For PtMo3 (Pm-3n), the biaxial strain in the (001) plane is varied until the in-plane stress comes to 11.1 GPa, within 1.0 GPa. The calculations use MS1 in VASP. No settings other than -2, -1, +1 and +2 % can be run.

At -1 %, the result is -6.1 GPa. Because more stretching needs more tensile stress, a value that is too low calls for a move toward +1 %. That run gives 5.6 GPa.

A straight line through the last two runs reaches the target at about +1.9 %. The nearest available setting is +2 %, which gives 10.7 GPa. This matches the target within tolerance. Three runs in total.